For ZrS2 (CdI2 type), the number of layers is changed until the minimum direct gap is 1.57 eV, within 0.01 eV. All runs are done with LDA in Quantum ESPRESSO 7.5. Only the values 1, 2, 3 and 5 layers can be sampled in the calculations.

A first run at 3 layers yields 1.50 eV.

The result is below the target. A single run cannot show the direction, so the next run is at 2 layers. It gives 1.52 eV.

Not far enough yet. Continuing in the same direction, the run at 1 layer gives 1.57 eV.

This result lies close enough to the target of 1.57 eV. The search stops after three runs.